We look for a crystal with a transverse speed of sound of 3.475 km/s, within 0.070 km/s, among 11 crystals of 5 elements, calculating one candidate after another with PET-OMat-S in UPET 0.3.1.

The volume per atom of every candidate is known from earlier calculations and is listed here.

| candidate | volume per atom (Å³) |
|---|---|
| Cd2Hg2Te2SeS (Pmm2) | 32.40 |
| MnFe4Ni8PdPt2 (Fmm2) | 12.21 |
| Zr2HfNbW4Si8 (Pm) | 15.59 |
| Al2GaInSe2S4 (Pm) | 25.44 |
| Hf4TiSi2GeO16 (P-4m2) | 11.54 |
| MgZnGeSnN4 (P1) | 13.02 |
| ZrHf4Ti2IrSi8 (Pm) | 16.25 |
| MnFe2CoNi6Pd6 (I4mm) | 12.89 |
| Zn3SiGe2C3S3 (P31m) | 15.13 |
| ZrHfTi2Si4Ge4 (P2) | 16.32 |
| Al2In2SbAs2P (Cmmm) | 22.00 |

Earlier results for crystals of 5 elements show that those with a larger volume per atom mostly have a lower transverse speed of sound, which helps to guide the choice.

First up is Zr2HfNbW4Si8: its transverse speed of sound comes out at 3.078 km/s.

To bring the value up, the next choice has a smaller volume per atom: MnFe4Ni8PdPt2, at 12.21 Å³, giving 2.747 km/s.

The result for MnFe4Ni8PdPt2 is further from the target than before, against the rule of thumb, which means the volume per atom does not tell the whole story. The search goes on regardless. To bring the value up, the next choice has a smaller volume per atom: Hf4TiSi2GeO16, at 11.54 Å³, giving 3.519 km/s.

This crystal is the one the search set out to find.